The question considered here is the biaxial strain in the (001) plane at which Si5Ge2C3 (I-4m2) attains a mean nearest-neighbour distance of 2.0120 Å, with a tolerance of 0.0010 Å. Calculations with PBEsol, carried out in Quantum ESPRESSO 7.5, are used to answer it. Calculations are available only at -1.6, -0.8, 0, +0.8 and +1.6 %.

Initially, a run is made at -1.6 %. It returns 1.9983 Å. Stretching a crystal usually moves its atoms apart, as is known. As the value so far is too low, the search continues with 0 %, which produces 2.0126 Å. This satisfies the tolerance. The search therefore ends, having required two runs in total. If interpolated between the runs, a value of exactly 2.0120 Å is obtained at approximately -0.067 %.